**Pressure and the density of CsCl (rock salt)**

The task is to find the pressure that brings the density of CsCl (rock salt) to 3.700 g/cm³. A deviation of up to 0.040 g/cm³ is accepted. We use PET-OMAD-S in UPET 0.3.1. The available settings are 0, 1.5, 3 and 6 GPa. No others can be used.

At 0 GPa, the first run yields 3.420 g/cm³.

A value that is too low calls for a change of setting. Since pressure raises the density, the change went toward 3 GPa. This gave 3.949 g/cm³.

The last two runs define a straight line. It meets the target near 1.6 GPa. The nearest setting we can use is 1.5 GPa, which gives 3.722 g/cm³.

This is within the tolerance, and the search ends.